### Search over the biaxial strain in the (001) plane for a target strain normal to the plane in NiF2 (rutile)

We determine the biaxial strain in the (001) plane at which the strain normal to the plane of NiF2 (rutile) reaches 0.91 % within 0.20 %, using PET-OMat-S calculations in UPET. Calculations are available only at the following settings: -2.4, -1.2, +1.2 and +2.4 %.

The first run, at −2.4 %, gives 1.95 %.

The result so far is too high. Given that a crystal that is stretched in a plane usually gets thinner across it, −1.2 % is chosen next and yields 0.94 %.

As this is within tolerance of the target value, no further runs are needed.